The aim was to find which of 10 crystals of space group P-3m1 had a Fermi velocity of 3.326 ×10⁵ m/s, within 0.200 ×10⁵ m/s. The Fermi velocity was calculated with r2SCAN in the unnamed plane-wave code for one candidate at a time.

The table below gives the known mean atomic mass of each candidate.

| candidate | mean atomic mass (u) |
|---|---|
| NiSn2 | 98.70 |
| NiCuSn2 | 89.91 |
| AgPdSn2 | 112.93 |
| ZrMoN2 | 53.80 |
| NiAgSn2 | 101.00 |
| NiAuSn2 | 123.27 |
| Nb2Mo | 93.92 |
| TiAgS2 | 54.96 |
| AlAg | 67.43 |
| CoCuSn2 | 89.97 |

Earlier results for crystals of space group P-3m1 showed that those with a higher mean atomic mass mostly had a higher Fermi velocity, and this guided the choice of candidates.

1. The first calculation, for CoCuSn2, yielded 5.793 ×10⁵ m/s.
2. The value lay above the target, so the search moved to a lower mean atomic mass. For TiAgS2, with 54.96 u, the calculation gave 3.203 ×10⁵ m/s.

With this result the search was complete, as the crystal met the target.